## SnO2 (rutile): finding the right pressure for a target band gap

What pressure puts the band gap of SnO2 (rutile) at 1.334 eV? Within 0.030 eV is good enough. We try settings one by one with LDA in Quantum ESPRESSO. The choices are 0, 4, 8 and 12 GPa. Those are the only settings we can run.

At 0 GPa, the result is 1.133 eV. That's our starting point. The first run used the extreme setting. Its value came out too low. That leaves one direction. We try 4 GPa and get 1.339 eV. That is within the tolerance. We stop here. Interpolated between the runs, the setting for exactly 1.334 eV is about 3.90 GPa.